Search over 12 crystals that contain sodium for a minimum direct gap of 1.5 eV, to within 0.2 eV. Calculations: r2SCAN in VASP, one crystal at a time.

Each candidate's mean atomic mass, known beforehand, is listed below.

| candidate | mean atomic mass (u) |
|---|---|
| Na2ZnSiO4 (C222_1) | 25.43 |
| NaInSnO4 (Pmc2_1) | 45.79 |
| Na3SbSe4 (I-43m) | 63.33 |
| NaClO4 (F-43m) | 20.41 |
| Na2Zr3Cl8 (R3m) | 46.40 |
| NaCa4AsO3 (P-6m2) | 34.02 |
| NaSr2AsCl2 (P-6m2) | 57.34 |
| Na3SiH7 (P4/mbm) | 9.46 |
| NaZnF3 (cubic perovskite) | 29.07 |
| K2NaRhF6 (Fm-3m) | 31.81 |
| NaBiTe2 (Fdd2) | 121.79 |
| NaYbTe2 (R-3m) | 112.81 |

Guide for the search: among crystals that contain sodium, the mean atomic mass and the minimum direct gap have mostly moved in opposite directions in earlier results, a higher mean atomic mass going with a smaller minimum direct gap. Run 1: NaSr2AsCl2, with a minimum direct gap of 0.5 eV. Result below target. Next candidate NaCa4AsO3, whose mean atomic mass of 34.02 u is lower. It gives 1.4 eV. This crystal meets the target of 1.5 eV. Search ended after two runs.